**Search for a wanted minimum direct gap among crystals of space group R3m**

The goal is a minimum direct gap of 1.396 eV, within 0.100 eV, and the candidates are 17 crystals of space group R3m. Calculations with rev-vdW-DF2 in VASP 6.6.1 are done for one candidate at a time. Previous calculations provide the formation energy for all candidates, summarised here.

```
candidate    formation energy (eV/atom)
Pb3AsPO8                        -1.7232
Mo4TeS7                         -0.9294
InPO3                           -1.6748
GaBAsP                          -0.1123
AlInO3                          -2.4744
ScGeBiTe4                       -0.5309
GeTe                            -0.1065
HgSnSe2                         -0.1588
GeSnTeSe                        -0.2777
InBi3S6                         -0.5109
Bi2Te2Se                        -0.2665
SiGeP2                          -0.0406
InGeBiS4                        -0.4731
BiAs3Te4Se2                     -0.0919
Sb2TeO2                         -0.6494
NaPO3                           -2.0418
WS2                             -0.9682
```

The selection is guided by a trend seen in earlier results for crystals of space group R3m: a higher formation energy mostly comes with a smaller minimum direct gap.

A first calculation for WS2 gives a minimum direct gap of 1.882 eV.

This is too high, so the next candidate has a higher formation energy: ScGeBiTe4, whose formation energy is -0.5309 eV/atom. It gives 0.807 eV.

From the last two results, a straight line reaches the target at a formation energy of roughly -0.7705 eV/atom. The remaining candidate closest to this is Sb2TeO2, at -0.6494 eV/atom, and it gives 0.823 eV.

That is too low. A candidate with a lower formation energy is needed, so Mo4TeS7 (-0.9294 eV/atom) comes next and gives 1.443 eV.

This is the crystal the search was looking for.